The question is which of 12 films that contain magnesium has a work function of 5.48 eV, within 0.07 eV. The work function is calculated with PBEsol in VASP, one candidate at a time. The table below lists the mean nearest-neighbour distance of every candidate, taken from earlier calculations.

| candidate | crystal structure | film | mean nearest-neighbour distance (Å) |
|---|---|---|---|
| MgAl2Cu(001) | Cmcm | 10.7 Å | 2.520 |
| MgZn2CdO4(010) | Amm2 | 11.8 Å | 1.946 |
| Mg2ZnCdS4(11-20) | R-3m | 5.5 Å | 2.502 |
| Mg4Sb2O(001) | I4/mmm | 7.2 Å | 2.419 |
| MgAl4(001) | C2/m | 12.5 Å | 2.849 |
| MgFeCuMo(110) | P4mm | 3.7 Å | 2.480 |
| LuYMgAl(110) | F-43m | 10.2 Å | 3.080 |
| LiMg(110) | CsCl type | 19.4 Å | 2.932 |
| SrCaMg4(10-10) | P6_3mc | 16.5 Å | 3.267 |
| Mg10Zn3Cd2O15(100) | – | 13 Å, Cd at the surface | 2.067 |
| MgFeF4(100) | Cmmm | 13.4 Å | 1.979 |
| MgIr2Si(110) | Heusler | 8.4 Å | 2.527 |

The choice is guided by earlier results for films that contain magnesium: in these, a larger mean nearest-neighbour distance mostly comes with a smaller work function.

For Mg10Zn3Cd2O15(100), the first candidate, the result is 5.34 eV. The next candidate, MgFeF4(100), has a smaller mean nearest-neighbour distance of 1.979 Å, chosen because the last result was too low. Its result is 5.52 eV. The search therefore ends here, with this crystal as the one sought.